Search over strain along [001] under uniaxial stress for a target uniaxial stress of GaSb (zinc blende)

Calculations with PET-OMat-S in UPET 0.3.1 were used to find at which strain along [001] under uniaxial stress the uniaxial stress of GaSb (zinc blende) came to 0.930 GPa, within 0.090 GPa. Runs were possible only at -1.6, -0.8, +0.8 and +1.6 %.

At -0.8 %, the first result was -0.407 GPa. At this point the result was too low. It is known that more stretching needs more tensile stress, so the search moved to +1.6 %. This gave 0.906 GPa. Since this lay within the tolerance, the search was complete.